The aim here is to find the strain along [010] under uniaxial stress that gives HfTiO4 (Pmn2_1) a band gap of 3.448 eV, within 0.008 eV. All runs use PBEsol, in VASP 6.6.1. The available runs are limited to -3, -1.5, 0, +1.5 and +3 %.

A first run is made at -3 %. The result is 3.684 eV.

Too high a result at the end of the range leaves only one direction open. The first run gave such a result. The next run therefore uses -1.5 %. It yields 3.450 eV.

With this, the target is reached. Two runs were needed in total.